### Matching a prescribed Young's modulus within a set of crystals that contain germanium

One at a time, 11 crystals that contain germanium are calculated with MACE-MPA-0+D3(BJ) in MACE until one gives a Young's modulus of 216 GPa within 9 GPa. The table below lists the volume per atom of each candidate, known from earlier calculations.

```json
[
  {"candidate": "Ge2CO6", "structure": "C2", "volume per atom (Å³)": 11.433},
  {"candidate": "SiGe3Sn4O16", "structure": "Pmm2", "volume per atom (Å³)": 10.758},
  {"candidate": "SiGeS4", "structure": "I4_1/a", "volume per atom (Å³)": 21.255},
  {"candidate": "Ga2Ge4O11", "structure": "P-1", "volume per atom (Å³)": 14.776},
  {"candidate": "HfZnCdGeO6", "structure": "R3", "volume per atom (Å³)": 11.184},
  {"candidate": "HfGe2SnO8", "structure": "Cmm2", "volume per atom (Å³)": 10.939},
  {"candidate": "Ti2GeO6", "structure": "C2", "volume per atom (Å³)": 16.581},
  {"candidate": "HfIn2GeO7", "structure": "Cm", "volume per atom (Å³)": 14.329},
  {"candidate": "HfGeO4", "structure": "Pmn2_1", "volume per atom (Å³)": 11.020},
  {"candidate": "HfGe2SnO8", "structure": "I-4", "volume per atom (Å³)": 10.459},
  {"candidate": "HfGeO4", "structure": "Pc", "volume per atom (Å³)": 10.519}
]
```

Among crystals that contain germanium, a larger volume per atom has mostly gone with a lower Young's modulus in earlier results. The choice of candidates follows this trend.

1. Starting with HfIn2GeO7 yields 103 GPa.
2. A smaller volume per atom is needed, and HfGe2SnO8 (I-4) (10.459 Å³) is calculated next, returning 208 GPa.

This identifies the crystal sought, which concludes the search.